A crystal with a maximum zone-centre phonon frequency without LO shift of 202.03 cm⁻¹, to within 9.00 cm⁻¹, is to be found among 12 crystals of space group P-4m2 that contain arsenic. Each candidate is calculated in turn with PET-OMAD-S in UPET.

The following table lists the candidates together with their bulk modulus, taken from earlier calculations.

```
candidate	bulk modulus (GPa)
GaAl3As4	66
Ga3InAs4	60
In3AgAs2Se2	52
Ga3AlAs4	64
Ca6As2Br3Cl3	39
In4AsP3	62
GaIn3As2N2	85
GaInAs2	58
AlBAs2	91
In2SbAs	45
Al3InSb2As2	54
In6SbAs2P3	55
```

A trend known from earlier results for crystals of space group P-4m2 that contain arsenic was used: a higher bulk modulus mostly goes with a higher maximum zone-centre phonon frequency without LO shift. The first candidate is Ga3AlAs4, and its maximum zone-centre phonon frequency without LO shift comes out as 367.98 cm⁻¹. The last value lies above the target. Moving to a lower bulk modulus, In2SbAs (45 GPa) is calculated, and 198.41 cm⁻¹ is obtained. The target 202.03 cm⁻¹ is thereby met, so this crystal was taken as the one looked for.